## Screening crystals that contain nickel by volume per atom

Here the search runs over 9 crystals that contain nickel. The aim is a volume per atom of 13.8 Å³, within 0.1 Å³, and each candidate is calculated separately with WC in SIESTA.

For every candidate the mean atomic mass is already known, and the table below lists it.

```
candidate      structure  mean atomic mass (u)
Al2NiCuRu2          P4mm                    63
ZrNi2Si2          I4/mmm                    53
Ni2CuSn            F-43m                    75
NiCu2               Immm                    62
FeCoNiPd            P2/m                    70
TiNi           CsCl type                    53
Al3FeNi3Cu          P4mm                    47
Ni3Sn2Bi2           C2/m                   119
NiPtSi      half-Heusler                    94
```

Earlier results for crystals that contain nickel show that those with a higher mean atomic mass mostly have a larger volume per atom. This guides the choice of the next candidate.

Starting with NiCu2, we find a volume per atom of 10.9 Å³. The result lies below the target. We therefore turn to a crystal with a higher mean atomic mass, namely NiPtSi (94 u), and obtain 13.8 Å³. The result meets the target of 13.8 Å³ within the tolerance, and this crystal is the one sought.